Our question is at what pressure the density of GaS (R-3m) reaches 4.13 g/cm³, allowing a tolerance of 0.02 g/cm³. To answer it, we run calculations with MACE-MPA-0+D3(BJ) in MACE. Only 0, 1, 2 and 4 GPa are available as settings for the runs, and any answer must be chosen from among them.

The first run is made at 0 GPa and gives a value of 3.83 g/cm³.

Because the current value is too low, we need to push it the other way. Here a basic physical fact helps: pressure raises the density. Following it, we choose 2 GPa and obtain 4.13 g/cm³. That result is close enough to the target, 4.13 g/cm³, and the search ends after two runs.